**Identifying a crystal with a given formation energy among crystals that contain lanthanum**

For 11 crystals that contain lanthanum, the formation energy is computed candidate by candidate with PBE in VASP until one reaches -2.93 eV/atom within 0.10 eV/atom.

Earlier calculations give the volume per atom of each candidate:

```
candidate    structure  volume per atom (Å³)
LaYS3             P3m1                  25.2
La4Fe7Si6        Im-3m                  17.4
La2YCr2Pb7        Cmmm                  28.8
SrLaScO4          I4mm                  14.9
La2AlGaSe6          R3                  32.3
LaTl3       Cu3Au type                  29.4
LaIr3SiGe     P6_3/mmc                  17.6
Ba2LaTaO6       P4/mmm                  17.0
LaYO3             Pnma                  15.5
La2AlGaO6         C2/m                  11.7
LaFe2As2        P3_221                  18.6
```

Candidates are ordered using a trend found earlier for crystals that contain lanthanum, in which a larger volume per atom mostly goes with a higher formation energy.

1. The first candidate, LaYS3, gives a formation energy of -2.06 eV/atom.
2. The next candidate, LaFe2As2, has a smaller volume per atom of 18.6 Å³, chosen because the last result was too high. Its result is -0.58 eV/atom.
3. LaFe2As2 departs from the assumed trend, so factors other than volume per atom also contribute. The search continues. Since the result is too high, the next candidate has a smaller volume per atom. La2AlGaO6, with 11.7 Å³, gives -2.99 eV/atom.

This crystal is therefore identified as the one sought, and no further candidates are examined.